This protocol describes a search for the biaxial strain in the (0001) plane at which the minimum direct gap of AlAs (wurtzite) equals 1.502 eV within 0.030 eV. All runs use PBE in Quantum ESPRESSO 7.5. For this question, only the settings 0, +1, +2 and +3 % are open to us in the runs.

Run 1 is made at 0 %. Result: 1.661 eV. Because the opening run was made at an extreme setting and already gave a value that is too high, the search can only move in one direction. We continue with +2 %, which yields 1.278 eV. A straight line through the last two runs reaches the target at about +0.8 %. The nearest available setting is +1 %, which gives 1.503 eV. With this, the target of 1.502 eV is met within the tolerance, and the search stops.